**A target Debye temperature among crystals that contain europium**

The search covers 11 crystals that contain europium. The goal is a Debye temperature within 7.0 K of 278.8 K, computed with SevenNet-l3i5 in SevenNet for one candidate after another.

The candidates and their known mean atomic masses:

```
candidate	structure	mean atomic mass (u)
SrEuTi2O6	Fm-3m	43.13
Eu2Sc2As2C	P-6m2	79.38
EuAl9NiPd	P-6m2	46.66
Eu2TeS	P4/mmm	115.90
Eu3In2O5F2	I4/mmm	66.96
EuAl9CoPd	P-6m2	46.68
NaEuZn2	P4/mmm	76.43
NaEuCd2	P4/mmm	99.94
Eu3Te2S	P-3m1	123.86
EuAgO2	R-3m	72.96
NaEuTl2	P4/mmm	145.93
```

The choice follows a trend from earlier results for crystals that contain europium: where the mean atomic mass is higher, the Debye temperature is mostly lower. For EuAl9CoPd, the first candidate, the calculated Debye temperature is 304.8 K. This is too high, so the next candidate has a higher mean atomic mass: Eu3In2O5F2, at 66.96 u. It gives 292.6 K. A linear estimate from the last two results places the target near a mean atomic mass of 89.90 u. The closest candidate left is NaEuCd2, at 99.94 u, which yields 129.6 K. Drawing a straight line through the last two points gives a mean atomic mass of about 69.75 u for the target. EuAgO2, with 72.96 u, is the nearest remaining candidate and gives 233.5 K. The search ends without a match. Based on the results so far and the rule guiding the search, the wanted crystal should have a mean atomic mass between 66.96 u and 72.96 u, but none of the untried candidates falls in that range. The closest result was that of Eu3In2O5F2, at 292.6 K.